## Selecting one of the crystals that contain nitrogen by its band gap

To find a band gap of 3.24 eV, within 0.10 eV, among 10 crystals that contain nitrogen, I ran SCAN calculations in GPAW for one candidate after another. These values refer to structures relaxed beforehand with PBE. Each candidate's mean atomic mass, which was available beforehand, is given below.

```
candidate	structure	mean atomic mass (u)
NbN	WC type	53.5
WN	rock salt	98.9
GaIn2N3	I-4m2	56.9
ScInN2	R-3m	46.9
AlGa2As2N	Imm2	55.0
GaAlN2	P-4m2	31.2
AlBi3N4	P-43m	88.7
AlN	zinc blende	20.5
YAl3B2N6	P3m1	23.0
Sc2Al3In3N8	Cmm2	39.2
```

For crystals that contain nitrogen, previous results indicate that the mean atomic mass and the band gap tend to move in opposite directions: where the mean atomic mass is higher, the band gap is mostly smaller. This informs the order of candidates.

1. For the first candidate, AlN, the band gap comes out as 3.92 eV.
2. The value is too high. Moving to a higher mean atomic mass, the next candidate was GaAlN2, with 31.2 u, and it gave 3.20 eV.

This crystal is accordingly the one that was being looked for, and no further candidates need to be examined.